### Searching crystals that contain lead for a wanted effective electron mass

Goal: an effective electron mass of 0.23 mₑ, within 0.03 mₑ, among 12 crystals that contain lead. Method: PBE in VASP, applied to one candidate after another. For each candidate, earlier calculations provide the band gap. These values are collected below.

| candidate | band gap (eV) |
|---|---|
| CdPb2Cl6 (I4/mmm) | 2.0 |
| PbZrO3 (cubic perovskite) | 2.3 |
| ZnPb2O3 (Immm) | 0.7 |
| Mg2Pb4SeS5 (P3m1) | 1.3 |
| BaPbCl2F2 (R-3m) | 3.6 |
| BaPbBr2F2 (R-3m) | 2.8 |
| Ba2Ti3PbO9 (P3m1) | 2.6 |
| Li2PbO2 (C2/c) | 2.4 |
| HgPbS2 (P3m1) | 0.6 |
| HfSnPb2O6 (P4mm) | 2.5 |
| SrTiSnPbO6 (R3m) | 2.8 |
| BaSrTiPbO6 (Pmm2) | 1.2 |

We know something from earlier results. In crystals that contain lead, the effective electron mass is mostly larger when the band gap is larger. The search uses this.

1. First candidate: Ba2Ti3PbO9, with an effective electron mass of 1.98 mₑ.
2. The last result is too high. So the next candidate has a smaller band gap: HgPbS2, at 0.6 eV. It gives 0.18 mₑ.
3. Linear estimate from the last two results: band gap about 0.7 eV. Closest remaining candidate ZnPb2O3 (0.7 eV) gives 0.23 mₑ.

This crystal is the one sought. The search took three runs.